I tried to identify which of 12 crystals of space group Cm has a minimum optical phonon frequency matching 33 cm⁻¹ within 4 cm⁻¹. For this I ran PET-OMat-S calculations in UPET, one candidate at a time.

The table below lists the bulk modulus of each candidate, taken from earlier calculations.

\begin{tabular}{lr}
\hline
candidate & bulk modulus (GPa) \\
\hline
Co2NiRu & 171 \\
Si6SnC & 90 \\
Co4Ni2Ru & 177 \\
Ti2MoSi5Ge & 141 \\
ZnBeTeS & 60 \\
GeSn6C5 & 94 \\
Co2NiRuSi8 & 155 \\
Fe3Ni3Se4 & 81 \\
AlNiCu & 142 \\
Ga3In4Sb4As3 & 44 \\
Hg6Te5S & 34 \\
Al5InAs2N4 & 112 \\
\hline
\end{tabular}

Earlier results for crystals of space group Cm show that those with a higher bulk modulus mostly have a higher minimum optical phonon frequency. I used this to guide my choice.

My first calculation was for Hg6Te5S, with a result of 15 cm⁻¹. The value was too low. I therefore picked ZnBeTeS, with a higher bulk modulus of 60 GPa, and got 52 cm⁻¹. A straight line through the last two results puts the target at a bulk modulus of about 47 GPa. Of the candidates left, Ga3In4Sb4As3 (44 GPa) comes nearest, and it gave 38 cm⁻¹. In the end, the search gave no crystal in the range I needed. My results and the search rule placed the wanted bulk modulus between 34 GPa and 44 GPa, and none of the candidates still open to me has a value there. The nearest result I obtained belongs to Ga3In4Sb4As3, with 38 cm⁻¹.